We are given 12 crystals of space group Imm2 and need one with a mean nearest-neighbour distance of 1.8781 Å, to within 0.0300 Å. Candidates are calculated one by one using SevenNet-l3i5 in SevenNet 0.13.0.

The candidates, with their known mean atomic mass, are:

| candidate | mean atomic mass (u) |
|---|---|
| MoSnTe2S2 | 89.00 |
| TiSiGeSnO8 | 32.94 |
| AlGa2As2P | 57.87 |
| Ti3MoN2 | 44.59 |
| Zn3CdHgSe5 | 90.40 |
| Hf2Si4SnPbO16 | 43.80 |
| TaNbAsP | 94.94 |
| BaSrCuO3 | 56.08 |
| Zn5TeSe3S | 72.35 |
| Sn2Pb4Bi2O13 | 80.58 |
| Al2Ga2InSb5 | 91.70 |
| Sc2GeTe2Se2 | 82.24 |

Here we rely on earlier results for crystals of space group Imm2, in which a higher mean atomic mass mostly goes together with a larger mean nearest-neighbour distance. The first candidate is AlGa2As2P, whose mean nearest-neighbour distance comes out as 2.4181 Å. Too high, then. Next is Hf2Si4SnPbO16, whose mean atomic mass of 43.80 u is lower, and it yields 1.8487 Å. That result matches the target of 1.8781 Å, and the search stops after two runs.